In this exercise we search among 12 films that contain zinc for one whose surface energy is 1.928 J/m² within 0.060 J/m². Each candidate is calculated in turn with PBE+D3 in SIESTA. For each candidate, the mean nearest-neighbour distance has been calculated before, and we gather these values in the table below.

```
candidate          crystal structure    film  mean nearest-neighbour distance (Å)
ZnCdTeSe(11-20)                  R3m   4.3 Å                               2.5456
ZnSe(110)                zinc blende   8.0 Å                               2.4472
MgZnSe2(11-20)                   R3m   6.2 Å                               2.4798
MgZn3CdSe5(11-20)                R3m   6.1 Å                               2.4832
ZnHg2Te3(010)                   Imm2  20.6 Å                               2.7207
ZnO(10-10)                  wurtzite  11.2 Å                               1.9479
Mg2Zn3Te5(010)                   R3m   4.4 Å                               2.6727
NaZnP(100)                    P4/nmm  10.0 Å                               2.5793
MgZnTe2(11-20)                  P3m1   8.8 Å                               2.6837
ZnTe(11-20)                 wurtzite   8.7 Å                               2.6340
ZnSnO3(10-11)                    R-3   8.9 Å                               2.0184
MgZnO2(010)                     Cmmm   7.9 Å                               1.9287
```

Earlier results for films that contain zinc show that mean nearest-neighbour distance and surface energy mostly move in opposite directions, so that a larger mean nearest-neighbour distance tends to go with a smaller value of surface energy. We use this to guide the choice among the candidates.

We start with ZnTe(11-20), for which the calculation gives 0.408 J/m².

That falls short, so we pick a candidate with a smaller mean nearest-neighbour distance, namely ZnSnO3(10-11) (2.0184 Å), which yields 1.965 J/m².

With this result the search ends, since the crystal matches the target of 1.928 J/m².